Finding the strain along [0001] under uniaxial stress that gives PbClF (P6_3/mmc) a chosen minimum optical phonon frequency

The aim is to find the strain along [0001] under uniaxial stress at which PbClF (P6_3/mmc) has a minimum optical phonon frequency of 28.1 cm⁻¹, within 0.4 cm⁻¹. The runs use PBE in VASP 6.6.1. Calculations are available only at -1, -0.5, 0 and +0.5 %.

The first run, at 0 %, gives 22.7 cm⁻¹. The result is too low. A second run at -1 % shows the direction. It gives 29.0 cm⁻¹. The target lies between the results at -1 % and 0 %. The next run is at -0.5 %, between the two. It gives 28.1 cm⁻¹. This is close enough to the target. The search took three runs in all.